So for GaAlAs2 (P3m1), we're looking for the strain along [0001] under uniaxial stress where the mean nearest-neighbour distance comes out at 2.463 Å, within 0.001 Å. The runs are PBEsol, done in GPAW. The choices are 0, +1.2, +2.4 and +3.6 %. Those are the only settings we can run.

Let's begin at 0 %. We get 2.460 Å. Right now we are too low. Here is the physics: stretching a crystal usually moves its atoms apart. That points to +1.2 %. The result is 2.463 Å. That is within the tolerance. We stop here.